Here the pressure is varied until the lattice parameter a of MgNi3C (Pm-3m) comes to 3.7996 Å, allowing 0.0040 Å either way. Each run is a PBE calculation in GPAW. Of all the settings one might want, only 0, 3, 6, 9 and 12 GPa can actually be computed.

The first calculation is at 0 GPa and yields 3.8189 Å.
The value so far is too high. Since pressure usually shortens the lattice parameters, the next setting to try is 6 GPa, which gives 3.7787 Å.
From a straight line through the two most recent results, the target should be at about 2.9 GPa. The run at 3 GPa, as close as possible to that, gives 3.7981 Å.
That falls within the tolerance around the target, which ends the search.